Adjustment of number of layers to reach a set minimum direct gap for SiS2 (P4_2/nmc)

This search determined the number of layers at which the minimum direct gap of SiS2 (P4_2/nmc) equalled 2.00 eV within 0.01 eV, using PBE+D3(BJ) in VASP. The runs were restricted to the following settings: 1, 2, 3 and 4 layers.

Starting at 4 layers, the calculation returned 1.97 eV. The value from the first run was too low, and that run had already used a setting at the limit of the range. This left settings on one side only. The run with 2 layers gave 2.05 eV. The results at 2 layers and 4 layers fell on either side of the target, so 3 layers, between them, was chosen next. The result was 2.00 eV. The result lay within the tolerance around the target of 2.00 eV, so no further run was made.